# Biaxial strain in the (001) plane as a route to a target density in Ba2CuAg3O4 (C2/m)

The question here is the biaxial strain in the (001) plane at which Ba2CuAg3O4 (C2/m) attains a density of 6.39 g/cm³, within 0.01 g/cm³, and it is answered by calculations with CHGNet 0.3.0 in the chgnet package. Runs could be performed at -1.2, 0, +1.2 and +2.4 % and at no other settings.

A first calculation at 0 % gives 6.35 g/cm³.

Here the value was too low, and stretching a crystal usually lowers its density. The next setting chosen on that basis was -1.2 %, giving 6.39 g/cm³.

Since this is within the tolerance of the target value, the search was complete after two runs.